Which of 11 single layers has an electron affinity of 3.94 eV, within 0.05 eV? To find out, the electron affinity is calculated with PW91 in Quantum ESPRESSO, one candidate at a time. These calculations started from structures already relaxed with PBEsol. Each candidate's band gap has been calculated before, and those values are collected below.

| candidate | band gap (eV) |
|---|---|
| SiGe10P12C | 1.266 |
| ZrIN | 0.706 |
| GaTe | 1.513 |
| BiSbTeSe2 | 0.886 |
| GaS | 2.570 |
| HfSnS4 | 0.300 |
| ZrBrN | 1.677 |
| GaSe | 2.097 |
| HfSeS | 0.762 |
| Bi3SbTe6 | 0.894 |
| ZrNCl | 1.950 |

Past results for single layers suggest that a larger band gap mostly comes with a smaller electron affinity. The search leans on that tendency when picking candidates. The calculation begins with GaS and returns 3.77 eV. Being too low, the result points towards a smaller band gap, so GaSe is tried next. Its band gap is 2.097 eV, and it yields 3.79 eV. The result falls short, which calls for a crystal with a smaller band gap. The choice falls on ZrNCl, at 1.950 eV, and the calculation gives 4.74 eV. After three runs, the search ends without a match. Judging by the results gathered so far and the rule that steered the search, the crystal we are looking for should have its band gap somewhere between 1.950 eV and 2.097 eV, yet none of the candidates still untried falls in that window. The nearest result came from GaSe, at 3.79 eV.